The task is to find the biaxial strain in the (001) plane at which the volume per atom of EuPdPtAs2 (P4/nmm) reaches 20.02 Å³, within 0.04 Å³. Calculations with SevenNet-0 in SevenNet 0.13.0 answer this. Calculations are available only at -3, -1.5, 0, +1.5 and +3 %.

The first run is at +1.5 %. It gives 20.22 Å³. A result that is too high calls for a change of setting. The change is chosen because stretching a crystal usually gives it more volume. -1.5 % is taken next. It yields 19.85 Å³.

A linear estimate gives about -0.1 %. The run is made at 0 %, as close as the settings allow. The result is 20.04 Å³. The tolerance is met. The search took three runs in total.

All runs are collected in the following table. They appear in the order in which they were carried out.

```
strain (%)  volume per atom (Å³)
1.5                        20.22
-1.5                       19.85
0                          20.04
```